Which of 10 crystals of space group R3 has a band gap of 0.8 eV, within 0.1 eV? We calculate the band gap for one candidate at a time with LDA in PySCF 2.15.1. The crystal structures were relaxed with PBEsol before these calculations. For all candidates, the mean atomic mass is known in advance:

```
candidate  mean atomic mass (u)
Al5BN6                       19
Al2GaInO6                    33
InAu4Sb                     171
InAu4Sn                     170
Zr3Ge3N8                     43
YAlGa2O6                     35
AlGa2InO6                    38
Au6AsPS6                    106
InAu4Bi                     185
ScAlGa2O6                    31
```

The search relies on a rule for crystals of space group R3. From earlier results, those with a higher mean atomic mass mostly show a smaller band gap. We start with Al5BN6. It gives 4.6 eV. This is too high. So a crystal with a higher mean atomic mass is next: InAu4Sb, with 171 u. It gives 0.0 eV. Too low. We pick a candidate with a lower mean atomic mass, InAu4Sn (170 u). The result is 0.0 eV. This falls short. The next candidate, Au6AsPS6, has a lower mean atomic mass of 106 u. Its result is 1.3 eV. After four runs, the search stopped without a hit. The expected range for the mean atomic mass is 106 u to 170 u. This follows from the results and the rule used to pick candidates. No untried candidate is inside this range. The best result was 1.3 eV, for Au6AsPS6.